# Matching a set mean nearest-neighbour distance for MnCo (R-3m) by varying the shear strain between [11-20] and [0001]

This entry records a search for the shear strain between [11-20] and [0001] that brings the mean nearest-neighbour distance of MnCo (R-3m) to 2.419 Å, with a tolerance of 0.001 Å. Each run uses PET-OMat-S in UPET 0.3.1. Results can only be obtained for 0, +1.2, +2.4 and +3.6 %.

At 0 %, the first calculation gives 2.443 Å. With the first result too high at an end of the range, only one side of the settings was left to try. Setting +1.2 % came next and yielded 2.442 Å. Continuing in the same direction, the next run at +2.4 % gives 2.431 Å. A straight line through the last two runs reaches the target at about +3.7 %. The nearest available setting is +3.6 %, which gives 2.419 Å. This meets the target within the tolerance, so the search is complete after four runs.

The runs discussed, in the order in which they were done:

```
strain (%)  mean nearest-neighbour distance (Å)
0                                         2.443
1.2                                       2.442
2.4                                       2.431
3.6                                       2.419
```